Finding the biaxial strain in the (001) plane that gives LiAgCl2 (Pmn2_1) a chosen in-plane stress

In this search, the setting that changes is the biaxial strain in the (001) plane, and the goal is an in-plane stress of 0.180 GPa for LiAgCl2 (Pmn2_1), within 0.030 GPa. All runs use PBE in the unnamed plane-wave code. Only the following settings can be computed: -1, -0.5, +0.5 and +1 %.

The first run, at -0.5 %, gives -0.164 GPa.

With the current result too low, physics offers a clear hint: more stretching needs more tensile stress. Following that hint, the search moves to +0.5 %, which gives 0.165 GPa. This is close enough to the target of 0.180 GPa, so the search stops after two runs.